Among 12 films that contain tungsten, we look for a surface energy of 2.066 J/m², give or take 0.080 J/m². The candidates are calculated one after another using PBE in CP2K 2026.2. Earlier calculations give the mean nearest-neighbour distance of each candidate, listed below.

| candidate | crystal structure | film | mean nearest-neighbour distance (Å) |
|---|---|---|---|
| WMo2(001) | Fmmm | 6.7 Å | 2.683 |
| WGe2(100) | I4/mmm | 10.0 Å | 2.671 |
| WO2(110) | P4_2/mnm | 3.5 Å | 1.963 |
| HfWO4(010) | Cmmm | 3.5 Å | 1.991 |
| WMo(010) | Imma | 8.9 Å | 2.679 |
| WSi2(0001) | P6_422 | 6.6 Å | 2.531 |
| ReW2(001) | Fmmm | 13.3 Å | 2.676 |
| TiWN2(10-10) | P-3m1 | 9.8 Å | 2.052 |
| W2Mo(001) | Fmmm | 13.5 Å | 2.696 |
| WN(11-20) | WC type | 7.1 Å | 2.132 |
| TiW2(001) | Fmmm | 13.3 Å | 2.694 |
| NbWSi4(010) | P2_1/m | 9.1 Å | 2.584 |

Earlier results for films that contain tungsten show that those with a larger mean nearest-neighbour distance mostly have a higher surface energy. We use this to guide the choice.

1. First up is TiWN2(10-10). Its surface energy is 1.195 J/m².
2. Since the result is below the target, we pick a crystal with a larger mean nearest-neighbour distance, namely WSi2(0001) (2.531 Å). It gives 2.014 J/m².

That meets the target of 2.066 J/m², and this crystal is the one we were after.